The question here was which of the 11 crystals of space group C2/m reaches a band gap of 4.7 eV to within 0.2 eV. I used PBE+D4 in CP2K and calculated the candidates one after the other. Earlier calculations give the mean nearest-neighbour distance for every candidate. I list them below.

<table>
<tr><th>candidate</th><th>mean nearest-neighbour distance (Å)</th></tr>
<tr><td>LiPH2O2</td><td>1.54</td></tr>
<tr><td>AuBiCl4</td><td>2.70</td></tr>
<tr><td>NaLiCO3</td><td>1.59</td></tr>
<tr><td>AgPH2O2</td><td>1.61</td></tr>
<tr><td>As2Te2Se</td><td>2.63</td></tr>
<tr><td>GaInO3</td><td>1.92</td></tr>
<tr><td>K4LiInF8</td><td>2.25</td></tr>
<tr><td>K4LiAlF8</td><td>2.11</td></tr>
<tr><td>Sb2S3</td><td>2.55</td></tr>
<tr><td>BaBiO3</td><td>2.30</td></tr>
<tr><td>AuSe</td><td>2.50</td></tr>
</table>

My choice was guided by a trend in earlier results for crystals of space group C2/m: those with a larger mean nearest-neighbour distance mostly have a smaller band gap.

My first calculation was for BaBiO3, with a result of 0.0 eV. Because the result was too low, I looked for a smaller mean nearest-neighbour distance and chose LiPH2O2 at 1.54 Å. I got 5.4 eV. A straight line through the last two results puts the target at a mean nearest-neighbour distance of about 1.64 Å. Of the candidates left, AgPH2O2 (1.61 Å) comes nearest, and it gave 2.1 eV. A linear estimate from the last two results pointed to a mean nearest-neighbour distance of about 1.55 Å. I picked NaLiCO3, with 1.59 Å, as the closest remaining crystal and obtained 4.4 eV. In the end, the search gave no crystal in the range I needed. My results and the search rule placed the wanted mean nearest-neighbour distance between 1.54 Å and 1.59 Å, and none of the candidates still open to me has a value there. The nearest result I obtained belongs to NaLiCO3, with 4.4 eV.